For YSc2InN4 (Pmm2), a strain normal to the plane of 1.159 % is wanted, with a tolerance of 0.100 %. The biaxial strain in the (001) plane is changed from run to run, and the strain normal to the plane is calculated each time with rSCAN in VASP. Runs are restricted to a fixed set of settings, namely -2, -1, +1 and +2 %.

The search is started at +1 %, where -0.540 % is obtained. A value that is too low has been obtained. As a crystal that is stretched in a plane usually gets thinner across it, the next run is made at -1 %. This run yields 0.557 %. By a linear estimate through the last two points, about -2.1 % would be needed. The run is therefore made at -2 %, the nearest available setting, and gives 1.165 %. The result is close enough to the target, 1.159 %, and no further runs are needed. In total, three runs were made.